The task is to pick, from 10 crystals of three elements, a crystal whose formation energy is -0.6553 eV/atom, give or take 0.1000 eV/atom. Each candidate is calculated in turn with SevenNet-l3i5, using SevenNet. Here are the candidates together with their mean nearest-neighbour distances, taken from earlier calculations.

| candidate | structure | mean nearest-neighbour distance (Å) |
|---|---|---|
| AlAgTe2 | R-3m | 2.897 |
| HfTi3O8 | Imm2 | 1.975 |
| NbVN2 | Pmm2 | 2.121 |
| Nb6InPt | Pm-3 | 2.668 |
| Al3NiCu | P-3m1 | 2.431 |
| Ta2BP | R-3m | 2.349 |
| Ta2VN3 | R32 | 2.190 |
| Zr3Hf3O2 | P321 | 2.264 |
| Zr4GeO10 | Immm | 2.167 |
| Y2AlN3 | Immm | 2.234 |

Let us use what is already known about crystals of three elements. For these crystals, earlier results show that a larger mean nearest-neighbour distance mostly comes with a higher formation energy, and this helps us decide which candidate to try.

The first candidate is Zr3Hf3O2. Its formation energy comes out as -1.3759 eV/atom. Since the value is too low, a crystal with a larger mean nearest-neighbour distance is chosen next. This is Ta2BP, with 2.349 Å, and it gives -0.7176 eV/atom. This falls within the tolerance, so the search is complete after two runs, and this crystal is our answer.